**Target volume per atom of BeTe (zinc blende): scan over biaxial strain in the (111) plane**

Calculations with GFN1-xTB in tblite were run for BeTe (zinc blende) to find the biaxial strain in the (111) plane giving a volume per atom of 21.69 Å³, within 0.04 Å³. Only the settings -0.8, 0, +0.8 and +1.6 % were accessible to the calculations.

Starting at 0 %, the calculation returned 21.42 Å³. So far the value had been too low. It is established that stretching a crystal usually gives it more volume, so +0.8 % was chosen for the next run, and it gave 21.69 Å³. This was close enough to the target, and we stopped the search at that point.